The aim is to find, among 11 crystals that contain lanthanum, one with a bulk modulus of 63 GPa, within a tolerance of 3 GPa. The calculations use MACE-MPA-0 in MACE and are done one candidate at a time. The table below lists the mean nearest-neighbour distance of each candidate, taken from earlier calculations.

| candidate | structure | mean nearest-neighbour distance (Å) |
|---|---|---|
| LaGdTeO2 | P3m1 | 2.4984 |
| CaLa2TiO6 | P2_1/c | 2.1018 |
| Sr2LaTaAs4 | C2/m | 2.8365 |
| La2TiGaO6 | P4/mmm | 2.1180 |
| La2ZnMo3O10 | I-4m2 | 2.0710 |
| LaSi2Ge2 | P-3m1 | 2.6012 |
| KLaHf2Se6 | P4/mmm | 2.7935 |
| Na2La2Sb2O | Imm2 | 2.7057 |
| LaInRh2Sb | I4mm | 2.7643 |
| LaScIn2O6 | P-6m2 | 2.1890 |
| LaLuSc2O6 | R3 | 2.1515 |

Earlier results for crystals that contain lanthanum show that those with a larger mean nearest-neighbour distance mostly have a lower bulk modulus. This guides the choice of the next candidate. Starting with LaScIn2O6, we obtain 122 GPa. The value is too high, which points to a larger mean nearest-neighbour distance. The next choice, Na2La2Sb2O at 2.7057 Å, yields 48 GPa. A straight line through the two latest results meets the target at a mean nearest-neighbour distance of about 2.6010 Å, so the next candidate is LaSi2Ge2, at 2.6012 Å. It yields 63 GPa. That is within tolerance: LaSi2Ge2 gives 63 GPa. The search is finished after three runs.